## Dependence of the Fermi velocity of Au (fcc) on the pressure

For Au (fcc), the pressure is varied until the calculated Fermi velocity equals 13.46 ×10⁵ m/s within 0.01 ×10⁵ m/s. All runs use PBEsol in VASP 6.6.1. Calculations are available only at the settings 0, 1.5, 3, 4.5 and 6 GPa.

The first run, at 0 GPa, gives 13.36 ×10⁵ m/s. The result of the first run, made at an end of the range, is too low. Only settings on one side are left, and 3 GPa comes next, giving 13.43 ×10⁵ m/s. A straight line fitted to the previous two runs crosses the target at about 4.3 GPa. The next calculation uses the closest available setting, 4.5 GPa, and yields 13.46 ×10⁵ m/s. The result falls within the tolerance, which ends the search after three runs.